## Locating a target change in volume per atom for TaNbTe5 (Pm) by scanning the pressure

This work finds, by PBE calculations with VASP, the pressure for which the change in volume per atom of TaNbTe5 (Pm) equals -18.457 % to within 0.700 %. Runs are available at 2, 4, 6 and 8 GPa and at no intermediate values.

The first run, at 2 GPa, gives -4.175 %.

Starting from the outermost setting produced a result that was too high. This leaves one side of the range, and 4 GPa is tried next, giving -8.367 %.

From a straight line through the two latest results, the target lies near 8.8 GPa. We use 8 GPa, the closest setting, and obtain -18.259 %.

Since this matches the target of -18.457 % within the tolerance, no further runs are needed.